Target: volume per atom of Si3Ge (Cm) equal to 22.441 Å³ within 0.020 Å³, varying strain along [001] under uniaxial stress. Method MACE-MPA-0, code MACE. Only -2, -1, 0, +1 and +2 % can be run, and nothing in between.

Starting at 0 % gives 22.485 Å³.

The value so far is too high. Since stretching a crystal usually gives it more volume, the next setting to try is -1 %, which gives 22.366 Å³. No setting hits the target. -1 % and 0 % are neighbours and bracket 22.441 Å³, but neither result is within the tolerance. The closest is 0 %, at 22.485 Å³. Linear interpolation between the two puts the target at about -0.4 %.